Which of 12 crystals of space group Pm that contain sulfur has a band gap of 2.9 eV, within 0.1 eV? The candidates were calculated one at a time with HSE06@PBE in GPAW 26.7.0 to answer this. The crystal structures used here had been relaxed beforehand with PBE.

The mean atomic mass, already known for each candidate, is listed in the following table.

```
candidate     mean atomic mass (u)
BaSrPb2S4O16                  42.6
In4SeS3                       79.3
Mg4TeSeS2                     46.0
Cd3HgSe2S2                    95.0
GaTlTeS                      108.4
MgZn2CdS4                     49.5
Zn8SeS7                       51.7
Mg2Zn2TeSeS2                  56.3
TaSbS5                        66.1
MgSnPb4Se2S4                 104.8
Ga4TeSeS2                     68.7
Ge3PbTe2SeS                   98.9
```

The choice of candidates was guided by a trend seen earlier for crystals of space group Pm that contain sulfur: where the mean atomic mass is higher, the band gap is mostly smaller. For In4SeS3, the first candidate, the calculated band gap is 1.9 eV. As the result falls short of the target, TaSbS5, with a lower mean atomic mass of 66.1 u, is calculated next and gives 1.3 eV. Contrary to the rule of thumb, TaSbS5 takes the value further from the target, which shows that the mean atomic mass does not decide everything, and the search continues. Since the result lies below the target, the next candidate has a lower mean atomic mass. It is BaSrPb2S4O16, at 42.6 u, and it gives 5.8 eV. The two most recent results, joined by a straight line, point to a mean atomic mass near 57.7 u, and Mg2Zn2TeSeS2, with 56.3 u the closest of those left, gives 1.8 eV. Drawing a straight line through the last two points gives a mean atomic mass of roughly 52.5 u for the target, and the nearest remaining candidate, Zn8SeS7 (51.7 u), yields 2.9 eV. The value is close enough to 2.9 eV to identify this crystal as the one sought, after five runs.